# Maximum zone-centre vibration frequency of CuScO2 (R-3m) and the share of Sc replaced by Y required for a given value

At what share of Sc replaced by Y does the maximum zone-centre vibration frequency of CuScO2 (R-3m) reach 626.2 cm⁻¹, within 0.6 cm⁻¹? Calculations with MACE-MPA-0 in MACE are used to answer this. The settings open to calculation are restricted to 0, 33.3, 66.7 and 100 %.

At 0 %, the starting point, the result is 649.0 cm⁻¹. At the extreme setting used first, the value was too high. This leaves only the settings on one side to be tried. The run at 66.7 % gives 627.5 cm⁻¹. Since the last step helped but fell short, the setting is taken further, to 100 %, where the result is 626.1 cm⁻¹. This falls within the tolerance of the target, so the search ends.

For reference, the runs are set out below in the order in which they were made.

| share replaced (%) | max. vibration at Γ (cm⁻¹) |
|---|---|
| 0 | 649.0 |
| 66.7 | 627.5 |
| 100 | 626.1 |